For Cd4Te3Se (Cm), we seek the biaxial strain in the (100) plane that brings the volume per atom to 32.88 Å³, allowing a deviation of 0.10 Å³. The values come from LAMMPS calculations with Stillinger-Weber. Calculations are available at -2.4, -1.2, 0, +1.2 and +2.4 % and at no other settings.

The first run, at 0 %, gives 32.33 Å³. With the current result too low, the next step follows from the fact that stretching a crystal usually gives it more volume. That step is +2.4 %, and its value is 33.33 Å³. According to a straight line through the two most recent results, the target lies at about +1.3 %. Since the nearest setting available is +1.2 %, the next run is made there and gives 32.83 Å³. That is close enough to the target of 32.88 Å³, so no further run is needed.

Gathered here, in the order of their execution, are all the runs described in this section.

```
strain (%),volume per atom (Å³)
0,32.33
2.4,33.33
1.2,32.83
```